Which of 12 crystals of four elements has a formation energy of -3.3779 eV/atom, within 0.1000 eV/atom? Candidates are calculated one by one with PBEsol in SIESTA 5.4.2.

Earlier calculations give the mean nearest-neighbour distance of each candidate:

```json
[
  {"candidate": "BaCaZr2O6 (P4/mmm)", "mean nearest-neighbour distance (Å)": 2.229},
  {"candidate": "TiVW2Se8 (Cmm2)", "mean nearest-neighbour distance (Å)": 2.458},
  {"candidate": "Cd2SnPb2S5 (R3m)", "mean nearest-neighbour distance (Å)": 2.825},
  {"candidate": "Mg3Si2GeSb6 (P31m)", "mean nearest-neighbour distance (Å)": 2.635},
  {"candidate": "Zn3CdTeS3 (P3m1)", "mean nearest-neighbour distance (Å)": 2.402},
  {"candidate": "Ta3Nb3S4O4 (Pm)", "mean nearest-neighbour distance (Å)": 2.227},
  {"candidate": "LaScTa2O8 (Cm)", "mean nearest-neighbour distance (Å)": 1.975},
  {"candidate": "AlGaSbAs (P3m1)", "mean nearest-neighbour distance (Å)": 2.526},
  {"candidate": "HfTiCo2Si2 (P2_1/m)", "mean nearest-neighbour distance (Å)": 2.398},
  {"candidate": "TiPbSO2 (P4/mmm)", "mean nearest-neighbour distance (Å)": 2.225},
  {"candidate": "In4SbAs2P (Cm)", "mean nearest-neighbour distance (Å)": 2.624},
  {"candidate": "Li4NiHg2Sn (R3m)", "mean nearest-neighbour distance (Å)": 2.637}
]
```

Among crystals of four elements, those with a larger mean nearest-neighbour distance mostly have a higher formation energy, according to earlier results. The choice follows that.

Starting with Cd2SnPb2S5 gives -0.6095 eV/atom. To bring the value down, the next candidate has a smaller mean nearest-neighbour distance: BaCaZr2O6 (2.229 Å). It returns -3.4205 eV/atom. With this result, the crystal sought is identified.